Sought is the one among 12 crystals of space group I4_1md whose volume per atom equals 9.893 Å³ within 0.500 Å³. Each candidate is calculated in turn with PET-OMat-S using UPET. The following table lists the known mean atomic mass of every candidate.

```
candidate  mean atomic mass (u)
LaIrGe                      135
B2TeS2                       43
LaIrP                       121
TiTaO4                       49
HfVO4                        49
LaPtSi                      121
VGeO4                        31
MoP                          63
SiCO4                        17
SiGeO4                       27
Ga2S3                        47
MnMoN                        55
```

Among crystals of space group I4_1md, a higher mean atomic mass has mostly gone with a larger volume per atom in earlier results, and the search uses this as a guide.

The first candidate is MoP, with a volume per atom of 14.533 Å³.

This is too high, so a crystal with a lower mean atomic mass comes next: VGeO4, whose mean atomic mass is 31 u. It gives 10.011 Å³.

That is close enough to 9.893 Å³, so the search stops after two runs.